Which of these 11 films that contain fluorine has an ionisation energy of 6.021 eV, within 0.100 eV? We find out by running HSE06@PBE in GPAW 26.7.0 on one candidate at a time. The geometry comes from another method: we relax each crystal structure with PBEsol before computing anything else. Earlier calculations already give the band gap of each candidate, so we list them here.

| candidate | crystal structure | film | band gap (eV) |
|---|---|---|---|
| SnF2(001) | P4_12_12 | 8.2 Å | 4.55 |
| SrClF(11-20) | P6_3/mmc | 6.2 Å | 6.17 |
| ZnF2(110) | rutile | 10.0 Å | 5.51 |
| BaSrI2F2(010) | P2_1/m | 4.6 Å | 5.38 |
| KF(001) | rock salt | 15.9 Å | 7.18 |
| PbBrF(100) | P4/nmm | 8.3 Å | 4.30 |
| Na2HF(110) | P4/mmm | 7.0 Å | 4.60 |
| AgHF2(11-20) | R-3m | 7.4 Å | 3.92 |
| LiF(110) | rock salt | 15.6 Å | 8.08 |
| Zr3Si3N6Cl2F4(010) | – | 7 Å, Cl at the surface | 4.26 |
| Sn2IF3(110) | Cmcm | 8.1 Å | 3.50 |

For films that contain fluorine, earlier results tell us something useful: when the band gap is larger, the ionisation energy is mostly higher too. So we let the band gap steer the search.

We start with PbBrF(100), and its ionisation energy comes out at 7.134 eV. That lands too high. We choose Sn2IF3(110), which has a smaller band gap of 3.50 eV, and get 5.965 eV. That matches what we want, so this crystal is our answer.